Target density within crystals that contain silicon

This search goes through 9 crystals that contain silicon looking for a density of 4.6 g/cm³ (tolerance 0.3 g/cm³). Each candidate is calculated on its own, using PBEsol in Quantum ESPRESSO. We already have the mean atomic mass for all candidates, listed here:

```
candidate   structure  mean atomic mass (u)
La2PtSiO6         R-3                 59.70
SiO2           P6_222                 20.03
Si3Sb4         P6_3/m                 81.61
Ir2Si        P6_3/mmc                137.51
Zr3Si2O10        C2/m                 32.66
VMnSi2           P2_1                 40.51
Si4Ge           I-4m2                 36.99
Mo6SiGe          Pm-3                 84.55
ZnCdSiO4   I2_12_12_1                 38.55
```

Earlier work on crystals that contain silicon suggests a rule of thumb: where the mean atomic mass is higher, the density is mostly higher too. We follow it here.

1. ZnCdSiO4 goes first and gives 5.1 g/cm³.
2. Too high, so we chose Zr3Si2O10, with a lower mean atomic mass of 32.66 u. It gives 4.7 g/cm³.

So this crystal is the one the search was after. Done after two runs.